Which biaxial strain in the (001) plane gives AlIn2SbAs2 (I-4m2) a mean nearest-neighbour distance of 2.6185 Å, within 0.0010 Å? Runs with PET-OMat-S in UPET settle it. The search is limited to -3, -2, -1 and 0 %, as runs at other settings are not possible.

First run: 0 %, result 2.6352 Å. So far the result is too high. Because stretching a crystal usually moves its atoms apart, the search moves to -2 %, which gives 2.6180 Å. Close enough to the target. Search finished after two runs. Interpolation puts the exact value of 2.6185 Å at about -1.94 %.